## Which of the crystals that contain zirconium has the wanted density

Which of 11 crystals that contain zirconium has a density of 5.76 g/cm³, within 0.20 g/cm³? The density is calculated with PET-MAD-S 1.6 in UPET 0.3.1, one candidate at a time.

The mean atomic mass of each candidate is already known and is listed in the table below.

| candidate | mean atomic mass (u) |
|---|---|
| Zr2NbCN2 (Cm) | 52.56 |
| Zr2HfAl2N5 (R-3m) | 48.49 |
| ZrNi4As2 (P4_2/mnm) | 67.98 |
| ZrTaN2 (P-6m2) | 75.05 |
| Zr2HfS6 (P-3m1) | 61.48 |
| Ba3Zr3Sn2C2 (P-4m2) | 94.71 |
| Li2MgZrO4 (I-4m2) | 24.18 |
| ScZrN2 (R-3m) | 41.05 |
| Na4ZrCO6 (C2) | 24.27 |
| Zr2CN (C2/m) | 52.12 |
| ZrHfGe2O8 (P2) | 45.25 |

To choose among the candidates, we use what earlier results for crystals that contain zirconium show: a higher mean atomic mass mostly comes with a higher density.

First calculated is ZrNi4As2, and the result is 8.60 g/cm³.

The value is too high. A lower mean atomic mass should help, so ScZrN2 (41.05 u) is next. Its result is 5.82 g/cm³.

This crystal meets the target of 5.76 g/cm³, and the search stops after two runs.